# Finding the biaxial strain in the (0001) plane that gives SnS2 (CdI2 type) a target band gap

Calculations with B3LYP in PySCF 2.15.1 are used to find the biaxial strain in the (0001) plane at which SnS2 (CdI2 type) has a band gap of 2.64 eV, within 0.02 eV. Before these calculations, all structures had been relaxed with PBE+D3(BJ). Calculations can be performed at -1.6, -0.8, 0, +0.8 and +1.6 % only.

At 0 %, the first run yields 2.43 eV. Too low, but a single run cannot show which way to move. The second run, at +0.8 %, yields 2.35 eV.

A straight line through the last two runs reaches the target at about -2.10 %. The nearest available setting is -1.6 %, which gives 2.63 eV. That lies within the tolerance, which ends the search.